Determination of the share of Se replaced by S that gives ZrHfSe4 (single layer) a specified ionisation energy

Calculations with BLYP in VASP 6.6.1 are used to find the share of Se replaced by S at which the ionisation energy of ZrHfSe4 (single layer) comes to 5.784 eV, to within 0.040 eV. Prior to these calculations, the structures had been relaxed with PBE. Calculations are available only at 0, 37.5, 62.5, 75 and 100 %.

The search begins at 100 %, where the result is 6.213 eV.
A value that is too high at the very edge of the range leaves only one direction open. Accordingly, 75 % is tried next, with a result of 5.914 eV.
The last two results, joined by a straight line, point to about 64 %. The nearest available setting is used, at 62.5 %, and gives 5.769 eV.
The value is thus close enough to the target of 5.784 eV, and the search concludes.